The biaxial strain in the (001) plane at which the mean nearest-neighbour distance of C (diamond) equals 1.559 Å, to within 0.002 Å, is found by calculations in CP2K with PBE. Only the following settings are available for calculation: -2, -1, 0, +1 and +2 %.

A first calculation at 0 % returns 1.549 Å. With the value too low, the next setting is chosen on the side indicated by physics: stretching a crystal usually moves its atoms apart. This gives +1 %, with the result 1.558 Å. The result lies within the tolerance, and the search stops here, after two runs.